### Tuning the energy above the undeformed crystal of SrTiO3 (cubic perovskite) by biaxial strain in the plane normal to [001]

Using the unnamed code with PBE, we searched for the biaxial strain in the plane normal to [001] that brought the energy above the undeformed crystal of SrTiO3 (cubic perovskite) to 27 meV/atom, within a tolerance of 1 meV/atom. Only the settings -3, -1.8, -1.2 and -0.6 % were available for the calculations.

At -0.6 %, the initial run resulted in 1 meV/atom. The result was too low, so the next setting was taken on the side indicated by the relation that the energy rises as the crystal is deformed further. -1.2 % was then calculated, giving 4 meV/atom. The last step went in the right direction but not far enough, so the next run was made further on, at -1.8 %. It gave 9 meV/atom. Continuing in the same direction beyond the last setting, a run at -3 % gave 27 meV/atom. The result was accordingly accepted as matching the target of 27 meV/atom, and the search was stopped.